The aim is to find the biaxial strain in the (0001) plane at which the volume per atom of BiFeO3 (R3c) reaches 13.26 Å³, within 0.03 Å³. Calculations with CHGNet 0.3.0 in the chgnet package are used. Calculations are available only at -1.5, 0, +1.5 and +3 %.

The first run, at 0 %, gives 12.83 Å³. The current value is too low, and stretching a crystal usually gives it more volume. The search therefore moves to +1.5 %, which yields 13.05 Å³. The last two runs, joined by a straight line, point to about +2.9 %. The nearest setting, +3 %, gives 13.27 Å³. This lies within the tolerance, and the search is complete.